# Target minimum direct gap for In2Se3 (P6_1): search over pressure

For In2Se3 (P6_1), we look for the pressure at which the minimum direct gap equals 0.81 eV to within 0.01 eV. Each run uses LDA in VASP 6.6.1. Runs are possible only at 0, 0.5, 1, 1.5 and 2 GPa, so the answer is limited to these settings.

The first run, at 0 GPa, gives 0.87 eV. Run one was made at the edge of the available settings. Its value was too high, which leaves settings on one side only. Setting 0.5 GPa comes next and gives 0.84 eV. The straight line through the last two results meets the target at roughly 1.00 GPa. Running at the nearest setting, 1 GPa, gives 0.81 eV. This meets the target: at 1 GPa the value is 0.81 eV, after three runs.